Here the share of As replaced by P is varied until the calculated density of AlGa4SbAs4 (Cm) lies within 0.040 g/cm³ of 5.095 g/cm³. All runs use PBEsol in the unnamed plane-wave code. Runs are possible only at the following settings: 0, 25, 50, 75 and 100 %.

At 100 %, the starting point, the result is 4.230 g/cm³. With the starting setting at the edge of what is available and its result below the target, the search can only proceed in one direction. It moves to 75 %, where the calculation returns 4.461 g/cm³. A straight line through the last two runs reaches the target at about 6 %. The nearest available setting is 0 %, which gives 5.072 g/cm³. With this, the target of 5.095 g/cm³ is met within the tolerance, and no further runs are needed.